Picking out a crystal of wanted change in volume per atom from point defects in crystals that contain nitrogen

Which of 10 point defects in crystals that contain nitrogen has a change in volume per atom of -2.486 %, within 0.400 %? We calculate the change in volume per atom one candidate at a time with PBEsol in VASP. Known values of the distance to the site's neighbours, taken from earlier calculations, are given for all candidates in the table.

| candidate | crystal structure | defect | mean distance to neighbours (Å) |
|---|---|---|---|
| Sc3Al2GaN6 | Cm | 16.7% O | 2.0082 |
| ZrTiCN | R3m | B-doped, cell of 32 atoms | 2.2659 |
| AlGa2In3N6 | P3m1 | 16.7% Zn | 2.0128 |
| HfTi2N3 | I4/mmm | Pb-doped, cell of 30 atoms | 2.3519 |
| BaSrBrN | R3m | C-doped, cell of 28 atoms | 2.7850 |
| Y2ScInN4 | R-3m | Sn-doped, cell of 32 atoms | 2.3214 |
| ZrN | NiAs type | 12.5% P | 2.4483 |
| HfTi3N4 | Pmmm | 12.5% P | 2.3704 |
| AlGa5PN5 | R3 | Sn-doped, cell of 24 atoms | 2.2248 |
| ScGaIn2N4 | P3m1 | Cd-doped, cell of 32 atoms | 2.2428 |

Earlier results for point defects in crystals that contain nitrogen show that those with a larger distance to the site's neighbours mostly have a larger change in volume per atom. This guides the choice of candidates.

Starting from Sn-doped AlGa5PN5, the calculated change in volume per atom is 3.190 %.

Above target, so we choose a smaller distance to the site's neighbours. Sc3Al2GaN6 with 16.7% O (2.0082 Å) gives -2.309 %.

This crystal is the one sought, so the search ends after two runs.